Calculations with rev-vdW-DF2 in VASP were used to find the biaxial strain in the (0001) plane that brings the density of TiMoSeS3 (P3m1) to 4.588 g/cm³ within 0.008 g/cm³. Within this data set, the setting takes the values -0.75, 0, +0.75 and +1.5 % only.

The initial calculation at -0.75 % yields 4.697 g/cm³. The result is too high. The side of the next step is fixed by the fact that stretching a crystal usually lowers its density, and the run at +0.75 % gave 4.587 g/cm³. The result agrees with the target of 4.588 g/cm³ within the tolerance, so no further runs were made.